Which strain along [11-20] under uniaxial stress puts the volume per atom of LiAsF6 (R-3) at 12.08 Å³, allowing 0.02 Å³ either way? Runs with PET-OMAD-S in UPET provide the answer. The calculations could be run only at -3, -2, -1 and 0 %.

We start at 0 %. The result is 12.27 Å³. The value stands too high at this point. Because stretching a crystal usually gives it more volume, the right move is clear. The search goes to -1 %. There it finds 12.17 Å³. Following a straight line through the last two points leads to about -1.9 %. The nearest setting on offer is -2 %, and it yields 12.07 Å³. That is within the tolerance, so the search ends here.